## Which pressure gives TaAlCoRu (P4mm) the maximum zone-centre phonon frequency without LO shift we want

What pressure puts the maximum zone-centre phonon frequency without LO shift of TaAlCoRu (P4mm) at 380 cm⁻¹? Within 1 cm⁻¹ is good enough. We try settings one by one with PBEsol in VASP 6.6.1. The choices are 0, 2, 4 and 6 GPa. Those are the only settings we can run.

Let's begin at 4 GPa. We get 385 cm⁻¹. The value is too high. To see which way it moves, we need a second run. At 6 GPa it's 390 cm⁻¹. A linear estimate from the last two runs says about 2.0 GPa. Closest available is 2 GPa. It gives 380 cm⁻¹. That is close enough to 380 cm⁻¹. The search is done after three runs.

This table collects the runs we just went through, in order.

```json
[
  {"pressure (GPa)": 4, "max. phonon at Γ, no LO shift (cm⁻¹)": 385},
  {"pressure (GPa)": 6, "max. phonon at Γ, no LO shift (cm⁻¹)": 390},
  {"pressure (GPa)": 2, "max. phonon at Γ, no LO shift (cm⁻¹)": 380}
]
```